The question here is which of 12 films with (100) faces has a work function of 6.21 eV, within 0.04 eV, where the work function is calculated with RPBE in SIESTA 5.4.2 one candidate at a time.

For each candidate, the mean nearest-neighbour distance is known from earlier work, and the table below summarises it.

| candidate | crystal structure | film | mean nearest-neighbour distance (Å) |
|---|---|---|---|
| InNi2Sb(100) | Pmn2_1 | 7.6 Å | 2.588 |
| HfWO4(100) | Cmmm | 10.2 Å | 1.988 |
| MnAlGe(100) | – | 8 Å, Mn at the surface | 2.500 |
| CuAg2Sn(100) | Pmmn | 7.1 Å | 2.901 |
| WMoSi4(100) | C2/m | 7.8 Å | 2.572 |
| CoNi3Si3Sn(100) | – | 8 Å, Sn at the surface | 2.320 |
| AlCoNi3Si3(100) | – | 8 Å, Al at the surface | 2.315 |
| CoNi3Si3Ge(100) | – | 8 Å, Ge at the surface | 2.310 |
| ZrNiGe2(100) | Pmn2_1 | 7.9 Å | 2.539 |
| VMnO4(100) | Cmmm | 6.3 Å | 1.831 |
| Ti7C2N5(100) | C2/m | 9.4 Å | 2.044 |
| CoNi3Si4(100) | – | 8 Å, Si at the surface | 2.311 |

The choice is guided by a pattern seen in earlier results for films with (100) faces: a larger mean nearest-neighbour distance mostly comes with a smaller work function.

1. For HfWO4(100), the first candidate, the calculation yields 4.50 eV.
2. Because the result is too low, we choose VMnO4(100) next, whose mean nearest-neighbour distance of 1.831 Å is smaller. Its value is 6.19 eV.

The calculation for VMnO4(100) gives 6.19 eV, which meets the target of 6.21 eV. In total, two runs were needed.